I wanted to find the shear strain between [110] and [001] at which the band gap of ZnTe (zinc blende) reaches 1.128 eV, within 0.008 eV, using PBEsol calculations in the unnamed code. In this setup, runs are possible only at 0, +1.5, +3 and +4.5 %.

I began with a run at 0 %, which gave 1.238 eV. I started at the end of the available range and got a value that was too high. That leaves only the settings on one side, and I continued with +3 %, which gave 1.133 eV. The result lies within the tolerance of the target, so no further runs are needed.